# Tuning the lattice parameter a of PbS (rock salt) through the share of S replaced by Se

The question for PbS (rock salt) is this: at which share of S replaced by Se does its lattice parameter a come to 6.11 Å, within 0.01 Å? Calculations with PBEsol in VASP 6.6.1 will tell us. The only settings at which we can run the calculation are 0, 25, 50, 75 and 100 %.

We begin at 0 %, where the calculation yields 5.91 Å. The first run was made at one end of the range of settings, and its value came out too low. Only settings on one side of it are left to try, so we turn next to 50 %, which gives 6.01 Å. We are moving in the right direction but have not gone far enough. Continuing to 75 %, we obtain 6.06 Å. The last step went in the right direction but not far enough, so we move further on, to 100 %. It gives 6.11 Å. That falls within the tolerance, so no further runs are needed, and the search is complete after four runs.